## Selection by elastic constant C11 within a set of crystals with the Heusler structure

This search covers 13 crystals with the Heusler structure. The target is an elastic constant C11 of 144.6 GPa, within 9.0 GPa. PBE calculations in the unnamed code are run for one candidate at a time. Earlier calculations give the mean nearest-neighbour distance for every candidate. The following table lists them.

| candidate | mean nearest-neighbour distance (Å) |
|---|---|
| Mg2ZnAg | 2.87 |
| TiAl2Ni | 2.64 |
| Al2CoCu | 2.53 |
| Al2NiRu | 2.55 |
| MnAg2Sn | 2.90 |
| CrCo2Si | 2.44 |
| MnNi2Sn | 2.62 |
| FeCo2Si | 2.44 |
| TiMn2Mo | 2.58 |
| Ni2AgSn | 2.68 |
| LiZn2Ru | 2.61 |
| Al2CoNi | 2.49 |
| TiCo2Mo | 2.60 |

Among crystals with the Heusler structure, a larger mean nearest-neighbour distance mostly goes with a lower elastic constant C11. The search uses this rule to choose the next candidate.

The calculation for TiCo2Mo comes first. It yields 258.2 GPa. This is too high. A crystal with a larger mean nearest-neighbour distance is next: Ni2AgSn, with 2.68 Å. It gives 144.6 GPa. This crystal fulfils the target of 144.6 GPa. The search is complete.